This section describes a search among 8 crystals of space group R-3m for one whose bulk modulus equals 98.9 GPa, within 7.0 GPa. Each candidate is calculated individually with PBEsol in the unnamed plane-wave code.

For all candidates, the volume per atom has already been calculated. The values are collected below.

```
candidate   volume per atom (Å³)
SrNiCl6                     23.2
Cs3K2AgSb2                  40.1
Al2PN                       11.8
CoW                         13.1
CaHgO2                      17.0
SiSn4                       31.6
YSc4N5                      11.8
ScInN2                      11.8
```

In earlier results for crystals of space group R-3m, those with a larger volume per atom have mostly shown a lower bulk modulus. The search makes use of this relation when selecting candidates. The first calculation is carried out for SrNiCl6 and yields a bulk modulus of 17.9 GPa. The value lies below the target. The search therefore moves to CoW, whose volume per atom of 13.1 Å³ is smaller, and obtains 273.4 GPa. The straight line through the two latest results reaches the target at a volume per atom near 20.0 Å³. CaHgO2, whose volume per atom of 17.0 Å³ is the closest among those left, gives 75.0 GPa. The search ends without a match. Based on the results so far and the rule that guided the search, the wanted crystal should have a volume per atom between 13.1 Å³ and 17.0 Å³, but none of the remaining candidates falls in that interval. After three runs, the closest result was that of CaHgO2, at 75.0 GPa.